Calculations at the LDA level with SIESTA were used to find the share of Se replaced by S for which the volume per atom of Sb2TeSe2 (R3m) equals 27.99 Å³ to within 0.10 Å³. Runs can be performed only at the settings 0, 25, 50, 75 and 100 %, and no intermediate values are accessible.

The first calculation, performed at 50 %, yielded 26.90 Å³. The first result is below the target, so a second point at 75 % was calculated to find the direction of change. A value of 26.34 Å³ was obtained. A straight line through the last two runs reaches the target at about 1 %. The nearest available setting, 0 %, gave 28.02 Å³. This meets the target: at 0 %, a value of 28.02 Å³ is obtained, close to 27.99 Å³, after three runs.

All runs described above are listed in the following table in the order in which they were performed.

```
share replaced (%)  volume per atom (Å³)
50                                 26.90
75                                 26.34
0                                  28.02
```